The biaxial strain in the (11-20) plane that gives ZnS (P6_3mc) a chosen mean nearest-neighbour distance

For ZnS (P6_3mc), the mean nearest-neighbour distance depends on biaxial strain in the (11-20) plane. The aim is a value of 2.3391 Å, within 0.0006 Å. The calculations are done with r2SCAN in VASP. The settings at which a calculation may be performed are restricted to -0.5, 0, +0.5 and +1 %.

The first run is at −0.5 %. It gives 2.3271 Å. So far the result was too low. It is known that stretching a crystal usually moves its atoms apart. That pointed to 0 % as the next setting. The run gave 2.3325 Å. The last two runs give a straight line. That line hits the target at roughly +0.61 %. So the next run is at +0.5 %. It yields 2.3364 Å. A linear estimate from the last two runs points to about +0.85 %. The run at +1 % is the nearest possible. Its value is 2.3392 Å. The value is close enough to the target. No further runs are needed.

The next table gathers the runs. Each row is one run, in the order it was made.

```
strain (%)  mean nearest-neighbour distance (Å)
−0.5                                     2.3271
0                                        2.3325
0.5                                      2.3364
1                                        2.3392
```